**Which pressure brings the minimum direct gap of ScInN2 (R-3m) to a set value**

Using G0W0@PBE in VASP 6.6.1, we calculate the minimum direct gap of ScInN2 (R-3m) at several values of the pressure until it reaches 3.14 eV, within 0.02 eV. The crystal structures had been relaxed beforehand with a different method, PBE. Here the available settings are 0, 2, 4, 6 and 8 GPa, and results exist for no others.

Starting at 0 GPa, the result is 3.03 eV.

We started at one end of the available settings, and the value there is too low. Only the settings on the opposite side can help, so the next run uses 2 GPa and yields 3.13 eV. The result agrees with 3.14 eV to within the tolerance, and no further runs are needed.